This search seeks the biaxial strain in its plane at which the minimum direct gap of Sn2CO2 (single layer) equals 0.830 eV within 0.020 eV, computed with WC in SIESTA 5.4.2. Calculations are available only at 0, +1.5, +3 and +6 %.

Starting at +1.5 % gives 0.897 eV. A second point is needed, as the value is too high and its trend unknown. At +3 %, it is 0.823 eV. This meets the target of 0.830 eV within tolerance, ending the search after two runs. Interpolation between the runs places exactly 0.830 eV at about +2.86 %.